# How I found the biaxial strain in the (001) plane for a chosen strain normal to the plane in BaCaTi2O6 (Imm2)

I wanted to find the biaxial strain in the (001) plane at which BaCaTi2O6 (Imm2) has a strain normal to the plane of -1.34 %, give or take 0.10 %, and used PBEsol in VASP to get there. My runs are limited to -2, -1, +1 and +2 %, with nothing in between.

At -2 % the first calculation gives 1.58 %. The result so far is too high, and a crystal that is stretched in a plane usually gets thinner across it. That points to +1 %, and the run there gave -0.68 %.

From a linear estimate on the last two runs, the target should be at about +1.9 %. I went with +2 %, the nearest option, and it gives -1.29 %. That meets the target within the tolerance, after three runs.

For reference, this is the full list of runs, in the order they were done.

| strain (%) | normal strain (%) |
|---|---|
| -2 | 1.58 |
| 1 | -0.68 |
| 2 | -1.29 |